Search among 11 crystals of space group I-4 for a band gap of 4.797 eV, within 0.200 eV. Method: PBE in Quantum ESPRESSO 7.5, one candidate per run. The mean nearest-neighbour distance of each candidate is known from earlier calculations:

| candidate | mean nearest-neighbour distance (Å) |
|---|---|
| BPO4 | 1.48 |
| Ag2GePbSe4 | 2.56 |
| Ti5SiN8 | 1.86 |
| NaInW2O8 | 1.91 |
| Al4As3PO16 | 1.69 |
| NaScW2O8 | 1.90 |
| GaPO4 | 1.60 |
| Li2ZnSnS4 | 2.39 |
| ZnIn2Se4 | 2.54 |
| AlPO4 | 1.57 |
| SrCaScVO6 | 2.03 |

The choice relies on earlier results for crystals of space group I-4: where the mean nearest-neighbour distance is larger, the band gap is mostly smaller. The first candidate is Li2ZnSnS4, with a band gap of 2.105 eV. The value is too low. NaInW2O8, with a smaller mean nearest-neighbour distance of 1.91 Å, comes next and gives 2.023 eV. The value for NaInW2O8 departs from the target, against expectation from mean nearest-neighbour distance. Other factors matter. The search continues. To bring the value up toward the target, BPO4 was taken next for its smaller mean nearest-neighbour distance of 1.48 Å. The result was 7.346 eV. Linear estimate: target at mean nearest-neighbour distance ≈ 1.69 Å. The closest remaining candidate, Al4As3PO16 at 1.69 Å, gives 4.328 eV. By a linear estimate from the last two results, the target lies at about 1.66 Å in mean nearest-neighbour distance. Next is GaPO4 (1.60 Å): 4.690 eV. This is the crystal that was sought. The search ends.